Selection of crystals of three elements by band gap

For 9 crystals of three elements, the band gap is calculated successively with MS2 in GPAW until one is found with a value of 2.2 eV, within 0.1 eV. Prior to these calculations, the structures were relaxed with PBE.

The table below gives the mean atomic mass, known in advance, for every candidate.

| candidate | structure | mean atomic mass (u) |
|---|---|---|
| NaAu3O2 | P-3m1 | 107.6 |
| Ni2RuGe | Heusler | 72.8 |
| Li4IN | R-3m | 28.1 |
| SnSiO4 | Cmmm | 35.1 |
| MgGeO3 | R32 | 29.0 |
| CuInS2 | P3m1 | 60.6 |
| GaInO3 | P6_3/mmc | 46.5 |
| RbNa3F4 | Cmmm | 28.8 |
| Ca3CO | Pm-3m | 29.6 |

Prior results for crystals of three elements suggest that the band gap is mostly smaller where the mean atomic mass is higher, and the search makes use of this relation. Starting with GaInO3, the calculated band gap amounts to 1.5 eV. Since the value falls short of the target, the search turns to a crystal with a lower mean atomic mass, namely SnSiO4 (35.1 u). The result is 2.2 eV. SnSiO4 meets the target with a value of 2.2 eV. The search required two runs.